We wish to determine the biaxial strain in the (001) plane that brings the in-plane stress of La3Tl (Cu3Au type) to 1.149 GPa, to within 0.100 GPa. The calculations are made in VASP 6.6.1 with r2SCAN. Only the settings -2.4, -1.2, +1.2 and +2.4 % are available for the calculations.

To begin with, we try -1.2 %, and the result is -0.647 GPa. The value so far is too low. We know that more stretching needs more tensile stress, so the next setting to try is +1.2 %. It gives 0.565 GPa.

A straight line through the last two results reaches the target at about +2.4 %. The nearest available setting is +2.4 %, which gives 1.178 GPa. This is within the tolerance of the target, so the search ends here after three runs.

To close this part, the runs are shown once more in a single table, in the order in which they were done.

| strain (%) | in-plane stress (GPa) |
|---|---|
| -1.2 | -0.647 |
| 1.2 | 0.565 |
| 2.4 | 1.178 |